Target: a mean nearest-neighbour distance of 2.4405 Å (tolerance 0.0010 Å) for Ga4Se3S (single layer), to be reached by adjusting the biaxial strain in its plane. Method PET-OMat-S, code UPET. No settings other than -1, -0.5, 0, +0.5 and +1 % can be run.

The search begins at 0 %, which gives 2.4306 Å. The search moves to +1 %, because the value is too low and stretching a crystal usually moves its atoms apart. At +1 % the result is 2.4408 Å. This matches the target within tolerance. Two runs in total.